### Adjusting biaxial strain in the (100) plane to set the mean nearest-neighbour distance of Mn3Ga2Co3N2 (Pmmm)

The aim is to find the biaxial strain in the (100) plane at which the mean nearest-neighbour distance of Mn3Ga2Co3N2 (Pmmm) equals 1.991 Å to within 0.002 Å. Calculations were performed with PET-OMat-S in UPET. Calculations are available only at -3, -2, -1 and 0 %.

At -1 %, the first calculation yields 2.017 Å. The result is too high. The side of the next step is fixed by the fact that stretching a crystal usually moves its atoms apart, and the run at -2 % gave 2.004 Å. From a straight line through the previous two runs, the target is expected at about -3.0 %. The next run was therefore made at -3 % and gives 1.992 Å. The deviation from the target of 1.991 Å is within the tolerance, and the search ends after three runs.